## Finding the biaxial strain in its plane that gives Sb2Te3 (single layer) the wanted electron affinity

To find at which biaxial strain in its plane the electron affinity of Sb2Te3 (single layer) comes to 4.129 eV, within 0.030 eV, we ran calculations with r2SCAN in the unnamed plane-wave code. Only the settings -2, -1, 0, +1 and +2 % can be used for the calculations.

The first run, at 0 %, gives 4.225 eV.
Since the result is too high and the direction is not known from a single run, we try -1 %. This gives 4.052 eV.
The search ends without a setting inside the tolerance. Settings -1 % and 0 % are neighbours, and their results bracket 4.129 eV without either falling within range. Of the two, -1 % comes closest with 4.052 eV. Interpolating linearly between them puts the target at about -0.6 %.